**The elastic constant C11 of crystals of space group P4/mmm and a search for a target value**

Which of 10 crystals of space group P4/mmm has an elastic constant C11 of 199 GPa, within 7 GPa? Calculations in UPET 0.3.1 with PET-OMat-S answer this, one candidate after another.

We already have the mean nearest-neighbour distance of each candidate from earlier calculations. The values are as follows.

```
candidate,mean nearest-neighbour distance (Å)
InAuPd2,2.864
FeAgPd6,2.735
TaCo2Ir,2.642
Mn6AlNiC2,2.056
NiAg,2.700
La2CuAg,3.207
Mn2GaFeC,2.049
TaAlCu2,2.594
VCo4Ni5,2.446
K2WSnO6,2.135
```

Among crystals of space group P4/mmm, a larger mean nearest-neighbour distance mostly goes with a lower elastic constant C11. Earlier results show this. We use it to choose the next candidate. The search begins with TaCo2Ir, which gives 417 GPa. The result is too high. The search moves to a larger mean nearest-neighbour distance. The next candidate is La2CuAg, at 3.207 Å. It yields 76 GPa. The value lies below the target. So the next candidate should have a smaller mean nearest-neighbour distance. We take FeAgPd6, whose mean nearest-neighbour distance is 2.735 Å. The result is 178 GPa. This result is too low. A crystal with a smaller mean nearest-neighbour distance is tried next. That is NiAg, with a mean nearest-neighbour distance of 2.700 Å. It gives 205 GPa. This crystal meets the target within the tolerance. No further candidates are needed.